The goal is a crystal with a minimum direct gap of 2.751 eV, within 0.060 eV, from among 8 crystals of space group P-4m2. Each candidate is computed separately using B3PW91 in PySCF 2.15.1. The crystal structures were relaxed beforehand with PBE. The candidates and their known mean atomic masses are listed here.

```
candidate  mean atomic mass (u)
In2AsP                    83.88
AlInAs2                   72.91
AlInP2                    50.94
Al2AsP                    39.96
GaAlP2                    39.66
Ga2AsP                    61.34
Cd2TeSe                  107.85
Al2SbP                    51.67
```

Among crystals of space group P-4m2, a higher mean atomic mass has mostly gone with a smaller minimum direct gap in earlier results. The choice of candidates follows this.

1. The first candidate is Al2SbP. Its minimum direct gap comes out as 1.673 eV.
2. To raise the value, a candidate with a lower mean atomic mass is taken: GaAlP2, at 39.66 u. The result is 2.927 eV.
3. By a linear estimate from the last two results, the target corresponds to a mean atomic mass near 41.35 u. Al2AsP, with 39.96 u, is the closest remaining candidate and gives 2.721 eV.

The search is complete. This crystal is the one that was looked for.